### Which thickness of a film with (10-10) faces gives AlSb (wurtzite) the wanted minimum direct gap

This entry searches for the thickness of a film with (10-10) faces at which AlSb (wurtzite) has a minimum direct gap of 2.067 eV, within 0.050 eV. All runs use PBEsol in GPAW. Runs are available only at 3.8, 7.5, 11.3 and 15.1 Å.

The first run is at 11.3 Å. It gives 1.105 eV. The result is too low. One point does not give a direction. So the next run is at 7.5 Å, giving 1.196 eV. The last step went the right way, but not far enough. The next run is at 3.8 Å, further on. It gives 2.086 eV. That is close enough to 2.067 eV. Search done after three runs.